The target is an effective electron mass of 0.715 mₑ, with a tolerance of 0.030 mₑ, and the candidates are 13 crystals that contain strontium. Their effective electron mass is calculated one by one with PW91 in VASP. Earlier calculations give the band gap for each candidate, as shown in the following table.

```
candidate           structure  band gap (eV)
SrSn2PbO6               Fm-3m          1.083
SrTiSnPbO6               Pmmm          2.521
Sr2OsH6                 Fm-3m          2.393
SrCaOsH6                F-43m          2.534
SrAl2B2S7                 R32          2.424
SrTiO3       cubic perovskite          1.771
SrCaSn2O6               Fm-3m          1.200
SrY2TiO6                  R32          2.150
Ba3SrTaNbO9              P3m1          3.173
SrAl2B2O7                 R32          4.710
SrAl2B2Se7                R32          1.860
SrLi3GaTe4              P-43m          0.707
Sr2ScNbO6              P4/mmm          0.710
```

Earlier results for crystals that contain strontium indicate that a larger band gap mostly goes together with a larger effective electron mass. The choice of candidates was based on this.

The first calculation is made for SrAl2B2S7 and gives 0.945 mₑ. This is too high, so a crystal with a smaller band gap is tried next: SrTiO3, whose band gap is 1.771 eV. It gives 0.568 mₑ. A straight line through the last two results puts the target at a band gap of about 2.026 eV. Of the remaining candidates, SrY2TiO6 comes nearest, with 2.150 eV, and it gives 1.088 mₑ. A linear estimate from the two most recent results places the target near a band gap of 1.878 eV. Among the crystals left, SrAl2B2Se7, with 1.860 eV, is closest and yields 0.733 mₑ. With this result the search is complete: this crystal is the one that was looked for, and it took four runs to find it.